# Locating the biaxial strain in the (001) plane that yields a desired mean nearest-neighbour distance for Hf4Co7Ge6 (Im-3m)

At which biaxial strain in the (001) plane does the mean nearest-neighbour distance of Hf4Co7Ge6 (Im-3m) reach 2.430 Å, within 0.004 Å? We answer this with PBE calculations in VASP. Calculations are available only at -4.5, -3, -1.5 and 0 %.

The first run, at 0 %, gives 2.511 Å.

The value obtained so far is too high. It is known that stretching a crystal usually moves its atoms apart, so the search moves to -3 % and obtains 2.456 Å.

From a straight line through the last two runs, the target lies near -4.4 %. Running at the nearest setting, -4.5 %, yields 2.428 Å.

No further adjustment is required, as this result meets the tolerance.